Using LDA in VASP 6.6.1, we compute the bulk modulus of 11 crystals with the rock-salt structure that contain selenium one by one until a candidate reaches 44.8 GPa within 2.0 GPa.

The table below gives the mean nearest-neighbour distance of every candidate from earlier calculations.

```
candidate	mean nearest-neighbour distance (Å)
GaSe	2.69
ThSe	2.93
InSe	2.88
CaSe	2.90
SrSe	3.07
PbSe	3.02
ScSe	2.68
LaSe	2.99
BaSe	3.26
AlSe	2.68
SnSe	2.95
```

The choice of candidates follows a trend seen in earlier results for crystals with the rock-salt structure that contain selenium. In these, a larger mean nearest-neighbour distance usually comes with a lower bulk modulus.

For SrSe, the first candidate, the calculation gives 50.1 GPa. This is too high, so we turn to a crystal with a larger mean nearest-neighbour distance: BaSe, with a mean nearest-neighbour distance of 3.26 Å, gives 44.3 GPa. The crystal thus meets the target of 44.8 GPa, and no further candidate is needed.